We look for the biaxial strain in the (100) plane at which the density of AlInSbAs (Pmm2) reaches 4.85 g/cm³ within 0.02 g/cm³, and answer this with PET-OMAD-S calculations in UPET 0.3.1. Only the settings -3, -1.5, 0, +1.5 and +3 % are open to calculation.

Our first run uses +3 % and returns 4.78 g/cm³. The value so far is too low. Since stretching a crystal usually lowers its density, the next run moves to +1.5 %, which gives 4.86 g/cm³. With this value inside the tolerance, no further run is needed. Between the runs, the value of exactly 4.85 g/cm³ corresponds to about +1.69 %.